Finding the biaxial strain in the (100) plane that gives Pt4SiGe3 (Pm) a target strain normal to the plane

For Pt4SiGe3 (Pm), we look for the biaxial strain in the (100) plane that gives a strain normal to the plane of 2.347 % within 0.200 %, using PBEsol calculations in GPAW. We restrict the calculations to the settings -2, -1, +1 and +2 %, since the setup admits no others.

At +1 %, the first calculation yields −1.097 %. So far the value is too low. We know that a crystal that is stretched in a plane usually gets thinner across it. The next run therefore uses −2 % and returns 2.413 %. The result meets the target of 2.347 % within the tolerance, so the search stops here.